**Locating the thickness of a film with (100) faces at which HfGeSe (P4/nmm) reaches the wanted mean nearest-neighbour distance**

At which thickness of a film with (100) faces does the mean nearest-neighbour distance of HfGeSe (P4/nmm) come to 2.6769 Å, within 0.0040 Å? We answer this with PBEsol runs in the unnamed plane-wave code. We can run the calculations only at 3.7, 7.4, 11.1 and 14.7 Å.

We start at 11.1 Å and get 2.6661 Å.

Too low so far, and the direction is unclear from a single run. We add a run at 7.4 Å: 2.6403 Å.

Wrong direction. The next run at 14.7 Å, on the opposite side, gives 2.6754 Å.

That lies close enough to 2.6769 Å, and the search ends after three runs.